### Finding the biaxial strain in the (10-10) plane that gives Ga5BAs6 (P3m1) a set in-plane stress

At which biaxial strain in the (10-10) plane does Ga5BAs6 (P3m1) reach an in-plane stress of -3.42 GPa, within 0.30 GPa? SevenNet-l3i5 calculations in SevenNet 0.13.0 answer this. The available settings are -3, -1.5, +1.5 and +3 %, and no others.

The first run, at +3 %, gives 3.25 GPa.
Value too high. Since more stretching needs more tensile stress, next: +1.5 %, giving 1.67 GPa.
The last two runs, joined by a straight line, point to about -3.3 %. At -3 %, the closest available, the result is -3.30 GPa.
The target of -3.42 GPa is met within the tolerance, and the search stops here.